**Searching crystals of space group C222_1 for a chosen effective electron mass**

We want to find, among 15 crystals of space group C222_1, a crystal whose effective electron mass is 0.51 mₑ, allowing 0.03 mₑ. The effective electron mass is calculated for one candidate after another with PBE in VASP. Before choosing, we list the band gap of each candidate, which earlier calculations have already provided.

\begin{tabular}{lr}
\hline
candidate & band gap (eV) \\
\hline
AlGa2As3 & 0.68 \\
Li2GaInO4 & 2.30 \\
BaTiO3 & 2.17 \\
ZrSiO4 & 4.75 \\
Si3GeC2 & 0.33 \\
HfSiO4 & 4.68 \\
AlGa2AsPN & 0.70 \\
Ti3Pt3SiGe2 & 0.88 \\
SnSiO4 & 2.94 \\
GeO2 & 3.24 \\
AlGaBP3 & 1.23 \\
SnO2 & 2.04 \\
Li2AlGaO4 & 3.84 \\
GaIn2P3 & 0.72 \\
AlGa2In2N5 & 0.68 \\
\hline
\end{tabular}

For crystals of space group C222_1, earlier results suggest that where the band gap is larger, the effective electron mass is mostly larger as well. That points us toward the next candidate.

1. Our first choice is AlGa2As3. The result is 0.04 mₑ.
2. The value falls short, so we go to GeO2, whose band gap of 3.24 eV is larger. We obtain 0.50 mₑ.

So this is the crystal in question, and no further candidates need to be checked.